**Which share of V replaced by Sn gives VO2 (rutile) the lattice parameter a we want**

Using AM05 in SIESTA, we look for the share of V replaced by Sn at which VO2 (rutile) reaches a lattice parameter a of 4.640 Å, allowing 0.010 Å either way. Runs can only be done at the following settings: 0, 25, 50, 75 and 100 %.

At 75 %, the first calculation gives 4.728 Å. The value is too high, but one run does not show the direction. We try 100 % next and get 4.817 Å. A linear estimate based on the last two runs lands at about 50 %. The run at the nearest setting, 50 %, gives 4.646 Å. That lands within the tolerance, so we are done after three runs.